At what biaxial strain in the (0001) plane does the in-plane stress of SiC (R3m) come to 7.9 GPa, within 2.0 GPa? This is settled by calculations with VASP 6.6.1 using PBEsol. It should be kept in mind that the available settings are limited to -3, -1.5, +1.5 and +3 %.

A calculation at +3 % provides the starting value of 15.7 GPa.

The result so far was too high, and since more stretching needs more tensile stress, the next run used +1.5 %, which gave 8.4 GPa. The result is therefore close enough to the target, and the search concluded after two runs.